The task is to find the biaxial strain in the (0001) plane that brings the density of SnS2 (CdI2 type) to 4.654 g/cm³ within 0.007 g/cm³. I use LDA in VASP 6.6.1 for each run. For the calculations, I am limited to -0.75, 0, +0.75 and +1.5 %.

I start at 0 %, which gives 4.633 g/cm³. The result is too low. I know that stretching a crystal usually lowers its density, so the next setting is -0.75 %. It gives 4.667 g/cm³. No setting meets the tolerance. -0.75 % and 0 % are neighbours and bracket the target of 4.654 g/cm³, yet both miss it. I take -0.75 % as the closest, with 4.667 g/cm³, and note that linear interpolation puts the target at about -0.46 %.